Target: a band gap of 1.305 eV for SnSiO4 (Cmmm), give or take 0.020 eV. The setting to find is the pressure. Calculations are done with PBE in SIESTA. The available settings are 0, 2, 4 and 8 GPa. There are no runs at any other setting.

We start at 4 GPa. That gives 1.515 eV. That is too high, and one run does not tell us which way to go. So a second run at 2 GPa: it gives 1.409 eV. A linear estimate from the last two runs gives about 0.0 GPa. The closest available setting is 0 GPa, and it gives 1.300 eV. This lies within the tolerance of the target, and the search is done.